**Strain along [010] under uniaxial stress needed for a given volume per atom in Si3GeSn4 (Pm)**

Runs with PBE in VASP 6.6.1 are used to find the strain along [010] under uniaxial stress at which Si3GeSn4 (Pm) reaches a volume per atom of 28.09 Å³. A deviation of up to 0.02 Å³ is accepted. We can run at -3, -2, -1 and 0 %. No other settings are possible.

First run: at 0 %, the value is 28.36 Å³. The value so far is too high. We know that stretching a crystal usually gives it more volume. This points to -1 % as the next setting. It gives 28.22 Å³. By a linear estimate, the target lies at about -1.9 %. The next run is at -2 %, the nearest available setting. It yields 28.09 Å³. This falls within the tolerance of the target value, 28.09 Å³. The search ends after three runs.